### Finding the pressure that gives Si3Ge (P-4m2) a chosen mean nearest-neighbour distance

We seek the pressure at which Si3Ge (P-4m2) has a mean nearest-neighbour distance of 2.335 Å, to within 0.004 Å. The answer comes from Tersoff calculations run in LAMMPS. Runs can be carried out at 0, 1.5, 3 and 6 GPa, and at no other setting.

A first run at 0 GPa gives 2.367 Å. So far the value is too high. The relevant fact is that pressure usually brings the atoms closer together. Accordingly, 3 GPa is tried next. Its result is 2.343 Å. The right direction is now known, but more is needed. The next run at 6 GPa gives 2.322 Å. Between 3 GPa and 6 GPa there is no further setting to try. The target of 2.335 Å lies between their results, yet both miss the tolerance. The nearer result, 2.343 Å, belongs to 3 GPa. A linear estimate puts the crossing at about 4.1 GPa.

Table 1 gathers the runs described in this section. Each row corresponds to one run, in the order performed.

| pressure (GPa) | mean nearest-neighbour distance (Å) |
|---|---|
| 0 | 2.367 |
| 3 | 2.343 |
| 6 | 2.322 |